Among 12 crystals of space group P-6m2, a crystal with a maximum atomic spin moment of 1.29 μB within 0.10 μB is sought. The candidates are calculated one after another with LDA in GPAW.

Earlier calculations provide the volume per atom for each candidate, as summarized below.

<table>
<tr><th>candidate</th><th>volume per atom (Å³)</th></tr>
<tr><td>ZrTiCl2F2</td><td>19.933</td></tr>
<tr><td>ZnCoO2</td><td>10.656</td></tr>
<tr><td>Co7Ge4</td><td>11.504</td></tr>
<tr><td>ReMoTe4</td><td>23.738</td></tr>
<tr><td>Co4Cu3Ag</td><td>11.213</td></tr>
<tr><td>Co4CuAg3</td><td>12.608</td></tr>
<tr><td>InTlCo4</td><td>13.220</td></tr>
<tr><td>CoNiRu2</td><td>11.632</td></tr>
<tr><td>Y2MnNiO6</td><td>11.595</td></tr>
<tr><td>NbReS4</td><td>17.191</td></tr>
<tr><td>MnZnO2</td><td>11.421</td></tr>
<tr><td>ZnFeO2</td><td>10.906</td></tr>
</table>

The choice of candidates was guided by earlier results for crystals of space group P-6m2, according to which those with a larger volume per atom mostly show a smaller maximum atomic spin moment. The first crystal examined is ZrTiCl2F2, and its maximum atomic spin moment is 0.70 μB. The value is too low, and NbReS4, having a smaller volume per atom of 17.191 Å³, is therefore examined. It gives 0.00 μB. Against the expected trend, NbReS4 gives a value further from the target. Evidently the volume per atom is not the sole factor, and further candidates are examined. To raise the result, a crystal with a smaller volume per atom is selected: InTlCo4 (13.220 Å³). Its calculation yields 1.34 μB. The target of 1.29 μB is reached within the tolerance, and the search was completed after three runs with this crystal.